## Candidates for a given shear modulus from crystals of space group P4_2/mnm that contain oxygen

The question is which of 15 crystals of space group P4_2/mnm that contain oxygen has a shear modulus of 104.57 GPa, within 5.00 GPa. The shear modulus is calculated one candidate at a time with MACE-MPA-0 in MACE.

The candidates and their formation energies, known from earlier calculations, are shown in the table below.

| candidate | formation energy (eV/atom) |
|---|---|
| GeO2 | -1.78 |
| CaBi2O6 | -1.49 |
| SnO2 | -1.82 |
| CdBi2O6 | -1.03 |
| Ta2ZnO6 | -2.71 |
| Ti2Sn3O10 | -2.34 |
| Cs3PtO2 | -1.04 |
| TiO2 | -3.18 |
| K3PtO2 | -1.09 |
| ZnO | -1.54 |
| HfO2 | -3.71 |
| MgP2O6 | -2.07 |
| NbO2 | -2.59 |
| ZrO2 | -3.48 |
| MgAs2O6 | -1.65 |

For crystals of space group P4_2/mnm that contain oxygen, earlier results link the formation energy and the shear modulus. Where the formation energy is higher, the shear modulus is mostly lower. This guides the selection.

Candidate one is ZnO. Its calculated shear modulus is 30.71 GPa.

This is too low. A crystal with a lower formation energy is next: Ta2ZnO6, with -2.71 eV/atom. It gives 83.46 GPa.

A straight line through the last two results puts the target at a formation energy of about -3.18 eV/atom. Of the crystals left, TiO2 comes nearest with -3.18 eV/atom, and it gives 103.60 GPa.

The tolerance is met by this crystal. The search took three runs in total.